For NbN (NiAs type), the biaxial strain in the (0001) plane is varied until the electron mean free path at 300 K reaches 17.21 nm within 0.20 nm. Each run is a PBEsol calculation in the unnamed plane-wave code. Results are available for -2, -1, 0, +1 and +2 %, and nowhere in between.

A first calculation at 0 % yields 15.46 nm. This is too low, and one run does not show which way to go, so a second run follows at -1 %. It gives 16.32 nm. A straight line through the last two runs reaches the target at about -2.0 %. The nearest available setting is -2 %, which gives 17.08 nm. With the target of 17.21 nm met within the tolerance, the search ends.